The question was at which strain along [001] under uniaxial stress the volume per atom of BaTiSnPbO6 (P4_2/mmc) reaches 13.38 Å³, to within 0.01 Å³. I've tried to answer it with PBE calculations in VASP. Bear in mind that the only settings available for runs are -2.4, -1.6, -0.8 and 0 %.

The first run, at 0 %, gave 13.51 Å³. So far the value had come out too high. As stretching a crystal usually gives it more volume, the sensible next step was -1.6 %, and that run gave 13.42 Å³.

Fitting a straight line to the last two runs points to about -2.31 %. The run at -2.4 %, as close to that as the settings allow, gave 13.37 Å³. That falls within the tolerance, so no further runs were needed.